# Finding the biaxial strain in the (0001) plane that gives Al3In3As2N4 (P3m1) the wanted volume per atom

The task is to find out at which biaxial strain in the (0001) plane the volume per atom of Al3In3As2N4 (P3m1) equals 17.12 Å³, within 0.03 Å³, using calculations with r2SCAN in VASP 6.6.1. We can only run the calculations at the following settings: -1.5, -0.75, 0, +0.75 and +1.5 %. Values in between are not available.

We start at −1.5 % and get 16.45 Å³. Our result is too low, so we need to move the setting. We know that stretching a crystal usually gives it more volume. That points us to −0.75 %, which gives 16.61 Å³. If we draw a straight line through the last two results, it hits the target at about +1.64 %. We run the nearest available setting, +1.5 %, and get 17.12 Å³. This falls within the tolerance, so the search is finished.

Below you will find all of the runs above, listed in the order in which they were done.

```
strain (%),volume per atom (Å³)
-1.5,16.45
-0.75,16.61
1.5,17.12
```